## Target change in volume per atom search across chlorine-doped crystals

Goal: find which of 8 chlorine-doped crystals has a change in volume per atom of 6.7 %, within 0.2 %. We calculate the change in volume per atom one candidate at a time with LDA in GPAW.

Earlier calculations give the distance to the site's neighbours for each candidate, listed in the table below.

```
candidate  crystal structure                      defect  mean distance to neighbours (Å)
PdTeSe                  P3m1  Cl-doped, cell of 27 atoms                           2.5905
ZnS                      R3m  Cl-doped, cell of 24 atoms                           2.4774
Y4P2S3                 P-6m2  Cl-doped, cell of 27 atoms                           2.6624
HfSe2              CdI2 type  Cl-doped, cell of 27 atoms                           2.6421
CsAlO2                 Fd-3m  Cl-doped, cell of 32 atoms                           2.3138
ZrSO                   P2_13  Cl-doped, cell of 24 atoms                           2.4272
Zn4SeS3                 P3m1  Cl-doped, cell of 32 atoms                           2.5054
Na2SiO3               Cmc2_1  Cl-doped, cell of 36 atoms                           2.2659
```

Earlier results for chlorine-doped crystals show that those with a larger distance to the site's neighbours mostly have a smaller change in volume per atom. This guides the choice of candidates.

Starting candidate Cl-doped ZnS. Result: 2.3 %.

Too low. We pick Cl-doped Na2SiO3 with a smaller distance to the site's neighbours of 2.2659 Å and obtain 6.8 %.

That matches 6.7 %, and the search ends with this crystal after two runs.